Goal: an elastic constant C13 of 163.36 GPa, within 4.00 GPa, among 10 crystals that contain osmium. Candidates are calculated singly with PBEsol in VASP 6.6.1.

Earlier calculations give the formation energy of each candidate:

| candidate | structure | formation energy (eV/atom) |
|---|---|---|
| LuOs2Si2 | I4/mmm | -0.696 |
| TiOs | CsCl type | -0.721 |
| ScOs2 | P6_3/mmc | -0.366 |
| OsO2 | rutile | -0.973 |
| OsB2 | P6_3/mmc | -0.225 |
| LiOsO3 | R3c | -1.407 |
| ZrOs2 | P6_3/mmc | -0.390 |
| LaOs2Si2 | I4/mmm | -0.714 |
| ZrOs | CsCl type | -0.552 |
| NiPt2Os | P4/mmm | 0.165 |

For crystals that contain osmium, earlier results link formation energy and elastic constant C13: where the formation energy is higher, the elastic constant C13 is mostly higher. This trend guides the choice.

The calculation for LaOs2Si2, the first candidate, gives 106.34 GPa. This is too low, so the next candidate has a higher formation energy: OsB2, at -0.225 eV/atom. It gives 248.58 GPa. Linear estimate for the formation energy: about -0.518 eV/atom. The nearest remaining candidate, ZrOs at -0.552 eV/atom, gives 163.66 GPa. Its value matches the target of 163.36 GPa within the tolerance, so this is the crystal we were looking for.